This search asks which of 13 crystals of three elements reaches a maximum zone-centre phonon frequency without LO shift of 137.98 cm⁻¹, within 30.00 cm⁻¹. The maximum zone-centre phonon frequency without LO shift is computed for a single candidate at each step, with SevenNet-0 in SevenNet 0.13.0.

The candidates and their mean atomic mass, which is known in advance, are as follows.

```
candidate	structure	mean atomic mass (u)
NiGeAs	half-Heusler	68.7
SnSiO4	I-4m2	35.1
LiBiO2	R-3m	62.0
CoRuSi4	P4/mmm	45.4
ZnCdO2	P-4m2	52.4
Zr6ZnCo	Pm-3	84.0
CaLaBi	I4/mmm	129.3
Gd3TiC	Pm-3m	106.3
Si3GeC2	C2	30.2
Zr3HfN4	Pm-3m	63.5
YHF2	P4/mmm	32.0
ZnSiSb2	P3m1	84.2
Ti5Cr2N7	C2/m	31.5
```

We let earlier results for crystals of three elements guide the choice. In those, the ones with a higher mean atomic mass mostly have a lower maximum zone-centre phonon frequency without LO shift.

For LiBiO2, the first candidate, we obtain 409.10 cm⁻¹. With the result above the target, the next choice is Zr6ZnCo, which has a higher mean atomic mass of 84.0 u. Its result is 184.32 cm⁻¹. The last two results, joined by a straight line, call for a mean atomic mass of about 88.5 u. We take ZnSiSb2, the nearest remaining match at 84.2 u, and get 305.88 cm⁻¹. The result for ZnSiSb2 moved away from the target, against the rule of thumb, so the mean atomic mass is not all that counts. The search goes on. Since the result is above the target, we pick a crystal with a higher mean atomic mass, namely Gd3TiC (106.3 u). It gives 346.74 cm⁻¹. With Gd3TiC, the result went the wrong way, so the mean atomic mass clearly is not the whole story. We keep searching. We need to come down, so we try a higher mean atomic mass: CaLaBi at 129.3 u, which gives 129.03 cm⁻¹. This crystal is the one we were looking for, and the search stops here.